Objective: find the share of Na replaced by Li at which the lattice parameter a of NaBiS2 (R-3m) reaches 4.04 Å, within 0.01 Å. Method: PBE calculations in GPAW 26.7.0. Only the settings 0, 33.3, 66.7 and 100 % can be run.

A first calculation at 0 % returns 4.07 Å. First run at an extreme setting: value too high. Remaining settings are all on one side. Next run: 66.7 %, result 4.01 Å.

The last two runs, joined by a straight line, give an estimate of about 33 %. The next run is at 33.3 %, the nearest setting available, and gives 4.04 Å. The result meets the target of 4.04 Å within tolerance. The search ends after three runs.